**Tuning the band gap of WTeO6 (R-3) by biaxial strain in the (0001) plane**

Calculations with LDA in ABINIT 10.8.3 were used to determine at which biaxial strain in the (0001) plane the band gap of WTeO6 (R-3) came to 1.45 eV, within 0.02 eV. Before these calculations, the structures had been relaxed using PBE. Runs were possible at 0, +1, +2 and +3 % and at no intermediate or further settings.

The first value obtained, at 0 %, was 1.54 eV. At the outermost setting the value was too high. This left the settings on one side only, and of these +1 % was taken next. It gave 1.48 eV. Continuing in the same direction as the last step, a run at +2 % gave 1.40 eV. For +1 % and +2 %, two neighbouring settings, the results enclosed the target of 1.45 eV without either coming within the tolerance. I therefore recorded +1 % as the closest, with 1.48 eV. Along a straight line between the two results, the target was reached at about +1.4 %.

The runs were recorded as follows, listed in the order of execution.

```
strain (%)  band gap (eV)
0                    1.54
1                    1.48
2                    1.40
```